## Screening crystals that contain germanium for a target formation energy

We seek a crystal with a formation energy of -2.57 eV/atom, within 0.10 eV/atom, among 14 crystals that contain germanium. Each candidate is calculated in turn with SevenNet-0, using SevenNet.

The starting point is the mean nearest-neighbour distance of each candidate, taken from earlier calculations. The table lists them.

```
candidate    structure  mean nearest-neighbour distance (Å)
HfSi2GeO8         C2/m                                 1.84
BaIn2AuGe         I4mm                                 2.91
Ru2SiGe        Heusler                                 2.60
LiGe2BiO6       P4/mmm                                 2.04
V2W2Si5Ge3          Pm                                 2.58
CoAg2GeSe4      Pmn2_1                                 2.42
Ni4Si3Ge            Pm                                 2.31
Ge9Pb              R3m                                 2.52
Ti2GeO6           C222                                 1.78
La2AgSi3Ge3       Amm2                                 2.62
Lu2SiGeO7           Pm                                 1.77
Si4Ge5Sn         I-4m2                                 2.45
Cu2HgGeS4        I-42m                                 2.33
Sc2AgGeN4        P-6m2                                 2.05
```

For crystals that contain germanium, those with a larger mean nearest-neighbour distance have mostly shown a higher formation energy in earlier results. The choice of the next candidate follows this pattern.

For the first candidate, LiGe2BiO6, the formation energy is -1.47 eV/atom. The target lies below this value. The next crystal should have a smaller mean nearest-neighbour distance, and Ti2GeO6, at 1.78 Å, is chosen. Its result is -2.59 eV/atom. It meets the target of -2.57 eV/atom within the tolerance. The search ends after two runs.